Adjusting the band gap of BeF2 (P3_121) by thickness of a film with (0001) faces

The aim is to find the thickness of a film with (0001) faces at which the band gap of BeF2 (P3_121) reaches 7.0 eV, within 0.1 eV. This is determined by calculations with LDA in GPAW. All calculations were performed on structures that had been relaxed beforehand with r2SCAN. Calculations are available only at the following settings: 5.3, 7, 8.8 and 10.6 Å.

The first run, at 8.8 Å, gives 6.7 eV. As the value is too low and its dependence on the setting is not yet known, the next run is made at 10.6 Å, with the result 6.6 eV. The direction of the last step was wrong. A run at 5.3 Å, on the opposite side, yields 7.0 eV. The deviation from 7.0 eV is within the tolerance. The search is therefore complete after three runs.